### Si3Ge2Sn (P3m1): finding the biaxial strain in the (10-10) plane that gives the wanted volume per atom

At which biaxial strain in the (10-10) plane does the volume per atom of Si3Ge2Sn (P3m1) come to 23.78 Å³, within 0.07 Å³? We run PBEsol calculations in VASP to find out. We restrict the search to -2.4, -1.2, 0, +1.2 and +2.4 %, since the setup allows runs at these settings only.

Our first run uses 0 % and returns 23.06 Å³. The last run leaves the value too low. It is known that stretching a crystal usually gives it more volume. Accordingly, the next run takes +1.2 %, giving 23.41 Å³.

By a linear estimate, the target lies at about +2.5 %. The run at +2.4 %, the nearest available setting, gives 23.77 Å³. This is within the tolerance, so the search ends.